It is asked at which biaxial strain in the (001) plane the birefringence of HfO2 (P4_2/nmc) reaches -0.14, within 0.01. The question is answered by calculations with PBEsol in VASP. The settings open to calculation are restricted to 0, +1.5, +3 and +4.5 %.

The search is begun at 0 %, where -0.10 is obtained.

The first run was made at the outermost setting available, and the value it gave lies above the target. Only settings on one side therefore remain, and the next run is made at +1.5 %, which gives -0.14. Since this falls within the tolerance, the search is complete, two runs having been made.